**Which of the crystals that contain potassium meets a target minimum direct gap**

Calculations with HSE06 in PySCF search 10 crystals that contain potassium for a minimum direct gap of 5.8 eV, within 0.1 eV, one candidate at a time. The structures we use had previously been relaxed with a different method, PBE.

For every candidate, the mean atomic mass is available beforehand and appears in the table below.

\begin{tabular}{lrr}
\hline
candidate & structure & mean atomic mass (u) \\
\hline
K2S & antifluorite & 36.75 \\
CsKPdBr4 & Pmmm & 85.43 \\
K2Te & antifluorite & 68.60 \\
KCdCl3 & cubic perovskite & 51.57 \\
KNbO3 & P4mm & 36.00 \\
K3IBr2 & P-3m1 & 67.33 \\
K3BrCl2 & P-6m2 & 44.68 \\
K3I2Br & P-3m1 & 75.17 \\
KClO4 & F-43m & 23.09 \\
K2Se & antifluorite & 52.39 \\
\hline
\end{tabular}

Earlier results indicate that, within crystals that contain potassium, the minimum direct gap is mostly smaller where the mean atomic mass is higher. This trend guides the selection.

The first candidate is KCdCl3, and its minimum direct gap is 3.5 eV.

Too low, so we pick a crystal with a lower mean atomic mass. The choice is KClO4, at 23.09 u, which gives 6.9 eV.

A straight line through the last two results puts the target at a mean atomic mass of about 32.30 u. Of the candidates left, KNbO3 comes nearest with 36.00 u, and it gives 3.7 eV.

This search ends without success. Judging by the guiding rule and the results to date, the wanted crystal should show a mean atomic mass from 23.09 u to 36.00 u. The candidates not yet tried all lie outside that interval. The closest value comes from KClO4: 6.9 eV.